## Effective hole mass of CaF2 (fluorite) as a function of biaxial strain in the (110) plane

The aim is to find the biaxial strain in the (110) plane at which the effective hole mass of CaF2 (fluorite) reaches 1.83 mₑ, within 0.01 mₑ. This is determined with HSE06 calculations in VASP 6.6.1. Runs are available at -3, -1.5, 0, +1.5 and +3 % and at no intermediate or further settings.

The first run, at 0 %, gives 1.96 mₑ. Because the value is too high and one point does not give the direction, the next run is at +1.5 %. The result is 1.98 mₑ. Since the last step was in the wrong direction, -1.5 % on the other side is tried next. The result is 1.89 mₑ. From the last two runs, a linear estimate gives roughly -3.5 %. The next run is therefore at -3 %, the nearest possible setting, and gives 1.83 mₑ. This meets the target within the tolerance. The search stops here, with four runs made in total.